Of 12 crystals that contain gallium, which reaches a minimum direct gap of 2.432 eV, within 0.090 eV? Calculations with LAK in VASP answer this, one candidate at a time.

Values of the mean nearest-neighbour distance, taken from earlier calculations, are listed for all candidates.

```
candidate	structure	mean nearest-neighbour distance (Å)
GaN	NiAs type	2.14
YScGaN3	Imm2	2.22
Y2GaInO6	R3	2.10
Sc2GaN3	C2/m	2.19
Al3GaSb3As	Cm	2.60
Ga4SbAs3	P6_3mc	2.53
GaInAsP	P-4m2	2.52
NbGaO4	I-4m2	1.99
AlGaIn2Sb3As	Amm2	2.68
Al3Ga2InN6	P31m	1.93
Ga2O3	R3m	1.96
AlGaIn2N4	Cm	1.99
```

Earlier results for crystals that contain gallium show that a larger mean nearest-neighbour distance mostly goes with a smaller minimum direct gap. This guides the choice of candidates.

Y2GaInO6 is calculated first and gives 3.690 eV. Too high. Next is a crystal with a larger mean nearest-neighbour distance: GaInAsP, at 2.52 Å. It gives 1.021 eV. The last two results, joined by a straight line, suggest a mean nearest-neighbour distance of about 2.30 Å. The nearest candidate still available is YScGaN3 at 2.22 Å. It gives 2.228 eV. Following a linear estimate, the target should lie at a mean nearest-neighbour distance of about 2.17 Å. No remaining crystal is closer to this than Sc2GaN3, at 2.19 Å. Its result is 1.675 eV. The rule of thumb fails for Sc2GaN3, whose result lies further from the target. The mean nearest-neighbour distance is not the only factor. To raise the value, GaN is calculated (mean nearest-neighbour distance 2.14 Å, smaller): 2.370 eV. This is within the tolerance, and the search stops at this crystal after five runs.